**Search among crystals that contain selenium for a crystal with a given minimum direct gap**

Which of 10 crystals that contain selenium has a minimum direct gap of 4.032 eV within 0.100 eV? The minimum direct gap is calculated with HSE06+D3 in VASP, one candidate at a time. Values of volume per atom for all candidates, taken from earlier calculations, are as follows.

```
candidate     structure  volume per atom (Å³)
Ga8Se5S3           P3m1                  24.0
In2Se3            P-3m1                  26.1
Mg2Al2Se5         P-3m1                  23.2
Sc2Sb2Te3Se3         Pm                  28.4
H4SeCN2          P2_1/c                  13.1
P2Te2Se            R-3m                  23.6
Al2Se5             C2/m                  25.7
InBiSe3             R3m                  27.3
H4SeCN2          Pmc2_1                  12.0
MoSe2               R3m                  20.1
```

Previous results for crystals that contain selenium link a larger volume per atom mostly to a smaller minimum direct gap, and the choice is based on this.

1. The first candidate, MoSe2, gives 2.038 eV.
2. The value falls short of the target, so H4SeCN2 (Pmc2_1), with a smaller volume per atom of 12.0 Å³, comes next and gives 4.034 eV.

It is thus the crystal sought, identified after two runs.